The target is a lattice parameter a of 4.34 Å ± 0.01 Å for BeSO4 (I-4). The pressure is varied and each setting is evaluated with PBEsol in VASP 6.6.1. Calculations are available only at the following settings: 0, 1.5, 3 and 4.5 GPa.

At 1.5 GPa, the initial calculation yields 4.43 Å.

The result so far is too high. Given that pressure usually shortens the lattice parameters, 4.5 GPa is chosen next and yields 4.27 Å.

A straight line through the last two runs reaches the target at about 3.2 GPa. The nearest available setting, 3 GPa, gives 4.34 Å.

As this is within tolerance of the target value, no further runs are needed.

All runs described above are listed below in the order performed.

| pressure (GPa) | a (Å) |
|---|---|
| 1.5 | 4.43 |
| 4.5 | 4.27 |
| 3 | 4.34 |